## Searching among crystals of space group Cm that contain phosphorus for a chosen band gap

Which of 11 crystals of space group Cm that contain phosphorus has a band gap of 1.51 eV, within 0.06 eV? To answer this, PBE calculations are run in Quantum ESPRESSO on one candidate after another.

For each candidate, the formation energy is already known from earlier calculations. These values are listed below.

| candidate | formation energy (eV/atom) |
|---|---|
| AlGa4Sb2As2P | -0.280 |
| Ga3In3As2P4 | -0.299 |
| AlGaIn3As2P3 | -0.325 |
| AlGa5Sb5P | -0.164 |
| Nb2AsP3 | -0.670 |
| In8SbP7 | -0.203 |
| Ga5AsP2N2 | -0.253 |
| Al5GaInAs6P | -0.441 |
| Ga4B3P7 | -0.254 |
| Al2GaAs2P | -0.478 |
| Al4AsP3 | -0.595 |

For crystals of space group Cm that contain phosphorus, it is known from earlier results that the formation energy and the band gap mostly move in opposite directions: those with a higher formation energy tend to have a smaller band gap. This served as a guide in choosing. Starting with Ga4B3P7, the calculated band gap is 0.65 eV. As this is below the target, the next candidate is Al2GaAs2P, whose formation energy of -0.478 eV/atom is lower. Its calculation yields 1.47 eV. This crystal therefore meets the target of 1.51 eV, and no further candidates need to be examined.